# Search for a target Young's modulus among crystals of two elements

The Young's modulus of 8 crystals of two elements is calculated one candidate after another with PET-MAD-S 1.6 in UPET, until one is within 6.0 GPa of 33.5 GPa. Earlier calculations provide the mean nearest-neighbour distance for all candidates, as listed below.

```
candidate          mean nearest-neighbour distance (Å)
Al7Ir (Cmmm)                                     2.735
WMo6 (C2/m)                                      2.733
LaCd (CsCl type)                                 3.392
SnC (zinc blende)                                2.187
Si7Ge3 (R3m)                                     2.370
Mg3P2 (P-3m1)                                    2.584
LaP (rock salt)                                  3.013
Nb7Mo (I4/mmm)                                   2.837
```

Earlier results for crystals of two elements show that those with a larger mean nearest-neighbour distance mostly have a lower Young's modulus. This was used to guide the choice. LaP is calculated first. Its Young's modulus is 120.5 GPa. Since the value is too high, the next candidate should have a larger mean nearest-neighbour distance. LaCd (3.392 Å) is chosen and gives 29.3 GPa. This is the crystal being searched for, and the search ends after two runs.